The aim was to find which of 15 films with (001) faces had an electron affinity of 3.8 eV, within 0.1 eV. The electron affinity was calculated for one candidate at a time with PBE in the unnamed code. Values of band gap for all candidates were available from earlier calculations and are tabulated below.

```
candidate       crystal structure              film  band gap (eV)
Mg2ZnO3(001)                 Immm            13.6 Å           1.44
LiBr(001)               rock salt             8.3 Å           4.81
SnF2(001)                P4_12_12            19.3 Å           3.36
Sn(001)                   diamond  11.6 Å, H-capped           0.30
PdTe2(001)                   Pa-3             6.7 Å           0.19
CdAs(001)                    Pbca             4.1 Å           1.07
YTaO4(001)                   P2_1            16.1 Å           2.45
RbBiO2(001)                  C2/c            10.1 Å           2.19
MoPbO4(001)                I4_1/a            12.3 Å           2.82
PbSeO3(001)                P2_1/m             6.4 Å           3.72
HfGeO4(001)                I4_1/a             8.0 Å           3.47
ScAl2InO6(001)             P2_1/c             7.7 Å           1.36
TiO2(001)                    Pnma             9.0 Å           2.49
Si(001)                      Ia-3  10.0 Å, H-capped           0.41
GeSn(001)                    Pmma   6.3 Å, H-capped           0.56
```

The choice of candidates followed a trend seen in earlier results for films with (001) faces: where the band gap was larger, the electron affinity was mostly smaller.

The first candidate was Mg2ZnO3(001), with a calculated electron affinity of 2.9 eV. Since the value fell short of the target, Si(001) was chosen for its smaller band gap of 0.41 eV. Its result was 3.9 eV. It matched 3.8 eV within the tolerance, which identified it as the crystal looked for. The search took two runs.